Calculations with PET-MAD-S 1.6 in UPET were used to find the pressure at which InP (zinc blende) has a density of 4.84 g/cm³, within 0.02 g/cm³. Runs can be performed at 0, 2, 4 and 8 GPa, and at no other setting.

The initial run at 0 GPa resulted in 4.71 g/cm³. So far the result is too low. It is known that pressure raises the density. The search therefore moves to 4 GPa. There the value is 4.97 g/cm³. A straight line through the last two runs reaches the target at about 2.0 GPa. The nearest available setting is 2 GPa, which gave 4.85 g/cm³. This lies within the tolerance of the target value. No further runs are needed.